For Ge (diamond), a density of 5.19 g/cm³ is wanted, with a tolerance of 0.01 g/cm³. The biaxial strain in the (001) plane is changed from run to run, and the density is calculated each time with Tersoff in LAMMPS 22 Jul 2025. For this question, the settings at which runs can be carried out are -2, -1, 0, +1 and +2 %, and no others.

To begin with, a calculation is made at 0 %. It gives 5.33 g/cm³. A value that is too high has been obtained. As stretching a crystal usually lowers its density, the next run is made at +2 %. This run yields 5.19 g/cm³. The target is therefore met within the tolerance, and the search ends here after two runs.